For CdSe (zinc blende), we seek the strain along [001] under uniaxial stress giving a transverse strain of 0.996 %, with a tolerance of 0.100 %, from PBE calculations carried out in GPAW 26.7.0. Calculations are available only at -3, -1.5, +1.5 and +3 %.

We begin at -3 %, which gives 1.240 %. It is known that a crystal that is stretched in one direction usually shrinks across it. As the result was too high, the search moved to +1.5 % and obtained -0.608 %. The runs at -3 % and +1.5 % enclose the target. We therefore choose -1.5 %, between them, which gives 0.617 %. Although 0.996 % falls between the results for the adjacent settings -3 % and -1.5 %, neither lies within the tolerance. The closest result is 1.240 %, from -3 %. A linear estimate between the two places the target at about -2.4 %.